### LiAlSi (half-Heusler): the biaxial strain in the (110) plane that gives a chosen minimum optical phonon frequency

The minimum optical phonon frequency of LiAlSi (half-Heusler) is to be brought to 308.98 cm⁻¹, within 0.20 cm⁻¹, by choosing the biaxial strain in the (110) plane. The calculations use MACE 0.3.16 with MACE-MPA-0. Calculations can be done at -2, -1, 0, +1 and +2 % and at no other setting.

The first run, at 0 %, gives 308.55 cm⁻¹. With the value too low and the direction unknown after one run, the next run is at +1 %. It yields 300.42 cm⁻¹. The wrong direction was taken in the last step, so -1 %, on the other side, is tried next. It yields 309.10 cm⁻¹. This agrees with 308.98 cm⁻¹ to within the tolerance, and the search is complete.

The runs discussed so far appear in the table below, in chronological order.

```
strain (%)  min. optical phonon at Γ (cm⁻¹)
0                                    308.55
1                                    300.42
-1                                   309.10
```